# Biaxial strain in the (100) plane required for a given mean nearest-neighbour distance of Zn2GaCuTe4 (I-42m)

Calculations with MACE-MPA-0 in MACE 0.3.16 were used to establish at which biaxial strain in the (100) plane the mean nearest-neighbour distance of Zn2GaCuTe4 (I-42m) comes to 2.650 Å, with a tolerance of 0.001 Å. No settings other than -1.6, -0.8, 0, +0.8 and +1.6 % are accessible in the calculations.

At 0 %, the first calculation yielded 2.639 Å. It is known that stretching a crystal usually moves its atoms apart. Because the current value is too low, +0.8 % was chosen next, and it yielded 2.644 Å. A straight line through the last two runs reaches the target at about +1.76 %. The nearest available setting, +1.6 %, gave 2.650 Å. This is within the tolerance of the target, and the search was ended after three runs.